Target: a density of 4.58 g/cm³ ± 0.01 g/cm³ for TiZnCO (R3m). Parameter varied: biaxial strain in the (10-10) plane. Method: PET-OMat-S, UPET. No setting other than 0, +0.5, +1 and +1.5 % can be used in the runs.

The first run is made at 0 % and gives 4.60 g/cm³. The current result is too high. It is known that stretching a crystal usually lowers its density, so the search moves to +1 %, where the value is 4.55 g/cm³. Estimate (straight line through the last two runs): about +0.40 %. Next run at +0.5 %, nearest available. Result: 4.57 g/cm³. The value is within the tolerance, which ends the search after three runs.